Task: find, among 9 films that contain phosphorus, a crystal whose electron affinity is 4.8 eV (tolerance 0.1 eV). Method: PBEsol+D3(BJ), program: SIESTA, one candidate per run. Before these calculations, the structures were relaxed with PBEsol.

The table gives the band gap of the candidates, taken from earlier calculations.

| candidate | crystal structure | film | band gap (eV) |
|---|---|---|---|
| Ga2InSb2P(100) | I-4m2 | 4.3 Å | 0.410 |
| Ga3As2P(100) | Pmn2_1 | 5.9 Å | 0.236 |
| In5As2P3(11-20) | R3m | 8.4 Å | 1.234 |
| GaIn2P3(100) | I-4m2 | 10.1 Å | 0.888 |
| Ga2AsP(11-20) | R3m | 7.8 Å | 1.069 |
| AlP(11-20) | wurtzite | 9.7 Å | 1.784 |
| GaInP2(100) | Pmn2_1 | 4.0 Å | 1.835 |
| Ga4InSb4P(010) | Cm | 8.6 Å | 0.755 |
| In5Sb3AsP(11-20) | R3m | 4.5 Å | 1.401 |

The choice is guided by earlier results for films that contain phosphorus: in these, a larger band gap mostly comes with a smaller electron affinity. For Ga4InSb4P(010), the first candidate, the calculated electron affinity is 3.8 eV. Since the value is below the target, we move to a smaller band gap and take Ga3As2P(100), whose band gap is 0.236 eV. The result is 4.8 eV. This is the crystal that was looked for. The search took two runs.